Identification of a crystal with a specified bulk modulus among crystals that contain barium

This record covers a search among 15 crystals that contain barium for a bulk modulus of 133.97 GPa within 5.00 GPa. The bulk modulus of each candidate was calculated individually, using PET-OMat-S in UPET. Previously calculated mean nearest-neighbour distances of the candidates are listed below.

\begin{tabular}{lr}
\hline
candidate & mean nearest-neighbour distance (Å) \\
\hline
Ba2AlSb (Amm2) & 3.2471 \\
BaSrHf2O6 (Fm-3m) & 2.2579 \\
Ba2AgAuP2 (P-6m2) & 2.8773 \\
K3BaSe2Cl (P4/mmm) & 3.2328 \\
BaZrPCl (R3m) & 2.7937 \\
Ba2TaSbO6 (P4/mmm) & 2.2499 \\
Ba2TaRuO6 (Fm-3m) & 2.1964 \\
Ba2LuNbO6 (Fm-3m) & 2.2388 \\
BaSrIn4P4 (P-3m1) & 2.7669 \\
BaHfSb2 (I4/mmm) & 3.1595 \\
Ba2ZrTe4 (I4/mmm) & 3.0156 \\
BaScSiH (P-6m2) & 2.5384 \\
Ba2CeWS6 (P4/mmm) & 2.6786 \\
Ba2VSbO6 (P4/mmm) & 2.1868 \\
BaCoSeO (Cmcm) & 2.3499 \\
\hline
\end{tabular}

Previous results for crystals that contain barium had shown that a larger mean nearest-neighbour distance was mostly accompanied by a lower bulk modulus, and the next pick was based on this.

The initial candidate, Ba2TaSbO6, yielded a bulk modulus of 118.83 GPa. With the result too low, the search moved to a smaller mean nearest-neighbour distance: Ba2VSbO6 (2.1868 Å), which gave 134.81 GPa. This crystal fulfilled the target, 133.97 GPa, and the search ended after two runs.